Calculations with r2SCAN+rVV10 in the unnamed code are used to find the biaxial strain in the (001) plane that brings the volume per atom of Pb3Se2S (Immm) to 28.34 Å³ within 0.04 Å³. Only the following settings can be evaluated: 0, +1.2, +2.4 and +3.6 %.

A first calculation at +3.6 % yields 28.90 Å³. The value so far is too high. Since stretching a crystal usually gives it more volume, the next run uses +2.4 %, which gives 28.63 Å³.

A linear estimate from the last two runs places the target near +1.1 %. The run is therefore made at +1.2 %, the closest available setting, and gives 28.34 Å³. The result agrees with the target of 28.34 Å³ within the tolerance, so no further runs are needed.